For PbSe (rock salt), the strain along [111] under uniaxial stress is sought at which the maximum zone-centre phonon frequency without LO shift equals 27.79 cm⁻¹ to within 2.00 cm⁻¹. The runs were made in VASP with N12. The choice of setting is confined to -3.6, -2.4, -1.2 and 0 %, as runs cannot be performed anywhere else.

A first run was made at 0 %, giving 11.35 cm⁻¹. The first run used an extreme setting and gave too low a value. The search can therefore proceed in one direction only, and −2.4 % is selected next. The result is 36.46 cm⁻¹. A straight line through the last two runs reaches the target at about −1.6 %. The nearest available setting, −1.2 %, was run next and gave 27.16 cm⁻¹. This agrees with the target of 27.79 cm⁻¹ within the tolerance. The search is therefore completed, after three runs.